Finding the pressure at which the change in volume per atom of ZrTaNb4N6 (P3m1) is −1.6 %, within 0.2 %, took several PET-OMAD-S calculations in UPET, which I describe below. Bear in mind that the calculations can be set up at 5, 10, 15 and 20 GPa and at no other settings.

My starting point was 15 GPa, and the result there was −4.5 %.
Since the result was too low and one point alone gives no direction, I added a run at 20 GPa, which came out at −5.8 %.
A straight line through the last two runs reaches the target at about 3.8 GPa, and the nearest setting available is 5 GPa, which gave −1.7 %.
Since this lies within the tolerance, the search was complete after three runs.